**Search among crystals of space group Pm for a specified value of the band gap**

A band gap of 1.025 eV, within 0.100 eV, is sought among 9 crystals of space group Pm. For this purpose, the candidates are calculated individually with GPAW 26.7.0 at the revPBE level. Prior to these calculations, all structures had been relaxed with PBEsol. Known values of the mean atomic mass are collected for every candidate in the table below.

```
candidate   mean atomic mass (u)
TaNi3Si3Ge                 64.24
Ta2NbVO10                  47.55
Hf3NiSi4                   88.31
BaCaSn2O6                  51.08
AlGa2InP4                  50.64
TaNbO5                     50.55
ScAl2GaO6                  26.46
SiGe4SnN8                  39.24
Si3Ge3N8                   29.59
```

Among crystals of space group Pm, earlier results indicate that the band gap is mostly smaller where the mean atomic mass is higher. This trend was used in selecting candidates.

The search is started with TaNi3Si3Ge, which gives 0.000 eV.

This result is too low, so a crystal with a lower mean atomic mass is taken next: TaNbO5, with a mean atomic mass of 50.55 u. It gives 1.866 eV.

From a linear estimate, a mean atomic mass of about 56.72 u is expected to give the target. The calculation is therefore performed for BaCaSn2O6 (51.08 u), the closest remaining candidate, giving 0.962 eV.

This crystal is thus the one sought, and no further candidates were calculated. In total, three runs were made.